# Finding the biaxial strain in the (001) plane that gives Ge3SnS4 (C2/m) a chosen volume per atom

Using r2SCAN in GPAW, I searched for the biaxial strain in the (001) plane at which Ge3SnS4 (C2/m) has a volume per atom of 20.497 Å³, within 0.040 Å³. My runs can be set up at -3, -2, -1 and 0 % and nowhere else.

My first run was at 0 %, and the result is 21.050 Å³. The current value is too high. From physics, stretching a crystal usually gives it more volume. The next setting is therefore -2 %, and there the value is 20.479 Å³. The result meets the target of 20.497 Å³ within the tolerance, so the search ends after two runs. Between the runs, an interpolation puts exactly 20.497 Å³ at about -1.94 %.